We looked for the strain along [010] under uniaxial stress at which the maximum zone-centre phonon frequency without LO shift of InBrO (Pmmn) comes to 565.91 cm⁻¹, give or take 5.00 cm⁻¹. All runs were done with PBE+D3(BJ) in VASP 6.6.1. The available runs cover 0, +1.5, +3 and +4.5 %, and nothing in between or beyond.

The search begins at +3 %, with a result of 552.01 cm⁻¹. Too low so far. To see which way the value moves, we add a run at +4.5 %, which gives 527.17 cm⁻¹. A linear estimate from the last two runs points to about +2.2 %. We use +1.5 %, the closest setting available, and get 575.82 cm⁻¹. Between the neighbouring settings +1.5 % and +3 % the result passes the target of 565.91 cm⁻¹, but both miss it by more than the tolerance. So no setting fits. The closest one is +1.5 %, with 575.82 cm⁻¹, and a straight line between the two results crosses the target at about +2.1 %.